This search seeks the strain along [001] under uniaxial stress at which the density of HfWO4 (Cmmm) equals 9.93 g/cm³ within 0.01 g/cm³, computed with PET-MAD-S 1.6 in UPET. The accessible settings are restricted to -3, -2, -1 and 0 %.

The run at 0 % returns 9.88 g/cm³.

The value is too low. Since stretching a crystal usually lowers its density, the next setting is −1 %, which gives 9.90 g/cm³.

The direction is right, the step too small. At −3 %, further on, the result is 9.96 g/cm³.

A linear estimate from the last two runs points to about −2.0 %. We run the nearest setting, −2 %, and obtain 9.93 g/cm³.

This satisfies the tolerance, and the search is complete after four runs.